The question is at which pressure the lattice parameter a of AuSn (NiAs type) reaches 4.326 Å, within 0.002 Å. Calculations with PET-OMAD-S in UPET answer it. Runs are possible only at the following settings: 0, 0.5, 1, 1.5 and 2 GPa.

The first run is made at 1.5 GPa. It gives 4.297 Å. The last result was too low. It follows from physics that pressure usually shortens the lattice parameters. The search accordingly proceeds to 0.5 GPa. The run gives 4.316 Å. Drawing a straight line through the last two runs puts the target at about -0.03 GPa. The run is made at 0 GPa, as close as possible. It gives 4.326 Å. The tolerance is met. The search concludes with three runs in total.